At which biaxial strain in the (0001) plane does the mean nearest-neighbour distance of MgZn4O5 (R3m) come to 1.9786 Å? The tolerance is 0.0010 Å. Runs are done with PBEsol in SIESTA. The available settings are -1.5, 0, +1.5 and +3 %. No others can be run.

First setting 0 %. The value comes out as 1.9692 Å. The value so far is too low. It is known that stretching a crystal usually moves its atoms apart. So the next setting is +3 %. It gives 1.9857 Å. A straight line through the last two runs reaches the target at about +1.7 %. The nearest available setting is +1.5 %. It gives 1.9780 Å. This lies within the tolerance. The search ends.